Target: a volume per atom of 17.21 Å³, within 0.70 Å³. The candidates are 11 crystals that contain silicon. Their volume per atom is calculated one by one with rev-vdW-DF2 in VASP. The mean atomic mass needs no calculation here. The known values are listed below.

```
candidate	mean atomic mass (u)
Si5O6 (P2_1/c)	21.49
Si3GeSn2 (P3m1)	65.72
SiTe2 (Ibam)	94.43
Si3SnO8 (C2/m)	27.58
SiSnTe2F2 (Pmn2_1)	73.33
WSiSnO6 (R3)	47.40
CoNiSi2 (Pmc2_1)	43.45
Si3Ge2PbC2 (R3m)	57.59
Si4SnPbC4 (P3m1)	48.63
CdSiF6 (P4/mmm)	31.81
SiTe2 (CdI2 type)	94.43
```

Earlier results cover crystals that contain silicon. In them, a larger volume per atom usually accompanies a higher mean atomic mass. That trend guides which candidate comes next.

1. The search starts with Si4SnPbC4. The result is 14.93 Å³.
2. Too low. The next pick is Si3GeSn2, whose mean atomic mass is higher, at 65.72 u. The result is 25.54 Å³.
3. That is too high. The next candidate has a lower mean atomic mass. It is Si3Ge2PbC2, with a mean atomic mass of 57.59 u. It gives 16.63 Å³.

This crystal is the one sought. The search ends.